At what pressure does the band gap of H7C11N (P2_1/c) reach 2.58 eV, to within 0.01 eV? We answer this with TASK calculations in VASP. The geometries used here come from an earlier relaxation with HSE06+D3. Calculations are available only at 0, 1, 2 and 4 GPa, so the answer has to be one of these settings.

Starting at 0 GPa, we find 2.66 eV.

Starting from the end of the range gave a value that was too high. That leaves settings on one side only. With 1 GPa the result is 2.58 eV.

Since this is within the tolerance of the target value, the search is complete after two runs.